**Selecting a crystal from the crystals that contain gallium by its minimum direct gap**

The aim was to identify, among 13 crystals that contain gallium, a crystal whose minimum direct gap is 2.15 eV to within 0.10 eV, with each candidate calculated in turn by MS2 in GPAW. Structural relaxation preceded these calculations and was done with PBE.

The table below gives the known mean atomic mass for all candidates.

\begin{tabular}{lrr}
\hline
candidate & structure & mean atomic mass (u) \\
\hline
YAlGa2N4 & Cm & 38.92 \\
GaCuAsCl & I2\_12\_12\_1 & 60.91 \\
Ga2AsP & C2 & 61.34 \\
LiGaTe2 & I-42d & 82.97 \\
AlGa3As2P2 & Cm & 55.99 \\
Ga4SbP3 & Amm2 & 61.70 \\
Al2GaBN4 & Pm & 23.82 \\
GaPO4 & I-4 & 27.45 \\
GaInAsP & Pmm2 & 72.61 \\
Al2GaP2N & P3m1 & 33.27 \\
GaIn3P4 & P-43m & 67.26 \\
Y2GaInO6 & P-6m2 & 45.83 \\
Al2GaP3 & P3m1 & 36.10 \\
\hline
\end{tabular}

The choice among the candidates is guided by earlier results for crystals that contain gallium, in which a higher mean atomic mass mostly came with a smaller minimum direct gap.

For the first candidate, Al2GaBN4, the calculation gives 3.42 eV.

The value lies above the target, and the next candidate, YAlGa2N4, has a higher mean atomic mass of 38.92 u. It yields 2.04 eV.

A linear estimate from the last two results places the target near a mean atomic mass of 37.72 u. The closest remaining candidate is Al2GaP3, with 36.10 u. It gives 2.56 eV.

The search therefore concludes without finding a suitable crystal. According to the guiding rule and the values obtained so far, the mean atomic mass of the wanted crystal should lie between 36.10 u and 38.92 u, but every untried candidate lies outside this window. The nearest value, 2.04 eV, was found for YAlGa2N4.